This study searches for the biaxial strain in the (001) plane that brings the mean nearest-neighbour distance of Ba2ZrTiO6 (Pmm2) to 2.130 Å, to within 0.002 Å, using PBEsol calculations in VASP 6.6.1. Only the settings -3, -2, -1 and 0 % were available for the runs.

We start at 0 %, where the calculation yields 2.139 Å.

At this point the result is too high. It is known that stretching a crystal usually moves its atoms apart. This points the search toward -1 %, where the value is 2.129 Å.

This is within the tolerance of the target, so the search ends here.

Between the runs, the value would equal 2.130 Å exactly at roughly -0.90 %, by interpolation.